Biaxial strain in the (010) plane required for a given density in Cs2Pb2IBr5 (Cmmm)

For Cs2Pb2IBr5 (Cmmm), the biaxial strain in the (010) plane is varied until the density comes to 4.70 g/cm³ within 0.01 g/cm³. Method: PBEsol, program: VASP. No settings other than -0.8, 0, +0.8 and +1.6 % can be run.

Starting at 0 %, a value of 4.78 g/cm³ is found. Because stretching a crystal usually lowers its density, and the value obtained so far is too high, the search was moved to +0.8 %. This run gave 4.71 g/cm³. The result lies within the tolerance of the target, so the search was ended after two runs.